Target: a density of 5.279 g/cm³ (tolerance 0.020 g/cm³) for Ga3In2As5 (R3m), to be reached by adjusting the biaxial strain in the (0001) plane. Method PET-MAD-S 1.6, code UPET. No settings other than 0, +1, +2 and +3 % can be run.

A first calculation at 0 % yields 5.385 g/cm³. Stretching a crystal usually lowers its density. With the value too high, +2 % is the next setting, and it yields 5.229 g/cm³. The last two results, joined by a straight line, reach the target at about +1.4 %. At +1 %, the nearest available setting, the result is 5.308 g/cm³. Between the neighbouring settings +1 % and +2 % the result passes through 5.279 g/cm³, yet neither is within tolerance. The nearer of the two is +1 %, giving 5.308 g/cm³. The linear estimate for the target is about +1.4 %.

The table lists every run above in the order of execution.

| strain (%) | density (g/cm³) |
|---|---|
| 0 | 5.385 |
| 2 | 5.229 |
| 1 | 5.308 |